Question: which of the 14 crystals of four elements has a band gap of 1.866 eV, within 0.080 eV? The band gap is calculated with PBEsol in VASP, one candidate at a time.

Earlier calculations give the following values of mean nearest-neighbour distance for the candidates.

```json
[
  {"candidate": "BaSbPO2", "structure": "P4/mmm", "mean nearest-neighbour distance (Å)": 2.382},
  {"candidate": "ZnAlGaO4", "structure": "R3m", "mean nearest-neighbour distance (Å)": 1.926},
  {"candidate": "AlInAu2Sb4", "structure": "P222", "mean nearest-neighbour distance (Å)": 2.804},
  {"candidate": "NbAlWC", "structure": "P6_3mc", "mean nearest-neighbour distance (Å)": 2.290},
  {"candidate": "InCdAsTe", "structure": "R3m", "mean nearest-neighbour distance (Å)": 2.668},
  {"candidate": "CaScTlN2", "structure": "R3m", "mean nearest-neighbour distance (Å)": 2.259},
  {"candidate": "SnPbOF2", "structure": "Pmmn", "mean nearest-neighbour distance (Å)": 2.281},
  {"candidate": "SrCaTa2O6", "structure": "I-42m", "mean nearest-neighbour distance (Å)": 2.127},
  {"candidate": "Zn4CdHgS6", "structure": "Pm", "mean nearest-neighbour distance (Å)": 2.354},
  {"candidate": "Al2CuAgS4", "structure": "I-4", "mean nearest-neighbour distance (Å)": 2.295},
  {"candidate": "NaCuH2S2", "structure": "Pm", "mean nearest-neighbour distance (Å)": 1.718},
  {"candidate": "SrLaGaO4", "structure": "I4mm", "mean nearest-neighbour distance (Å)": 2.104},
  {"candidate": "Al2Ni2Cu3Pt3", "structure": "Pm", "mean nearest-neighbour distance (Å)": 2.532},
  {"candidate": "Ga2CdSiAs4", "structure": "I-42m", "mean nearest-neighbour distance (Å)": 2.421}
]
```

In earlier results for crystals of four elements, the band gap is mostly smaller where the mean nearest-neighbour distance is larger. This is used to select among the candidates.

First, InCdAsTe. Result: 0.000 eV.

The result falls short of the target. Next: SrLaGaO4, whose mean nearest-neighbour distance is smaller (2.104 Å). Result: 3.256 eV.

The last two results, joined by a straight line, place the target near a mean nearest-neighbour distance of 2.345 Å. Zn4CdHgS6, with 2.354 Å, comes nearest and gives 1.132 eV.

Linear estimate from the last two results: mean nearest-neighbour distance about 2.268 Å. Closest remaining candidate: CaScTlN2, at 2.259 Å. Result: 1.835 eV.

The result matches the target 1.866 eV, so this is the crystal looked for. The search stops after four runs.